For ScSb (rock salt), the pressure is sought at which the Fermi velocity equals 6.97 ×10⁵ m/s, with a tolerance of 0.03 ×10⁵ m/s. The values are obtained from calculations with PBEsol in the unnamed code. Results can be obtained at 0, 1.5, 3 and 6 GPa, and at no other settings.

A first calculation is carried out at 0 GPa and returns 6.84 ×10⁵ m/s. A result below the target at the outermost setting leaves only one direction open for the search. The calculation proceeds to 3 GPa, which gives 7.11 ×10⁵ m/s. According to a linear estimate from the last two runs, the target lies at about 1.4 GPa. The calculation is carried out at 1.5 GPa, the nearest available setting, and produces 6.98 ×10⁵ m/s. The target is thereby reached within the tolerance, and the search closes after three runs.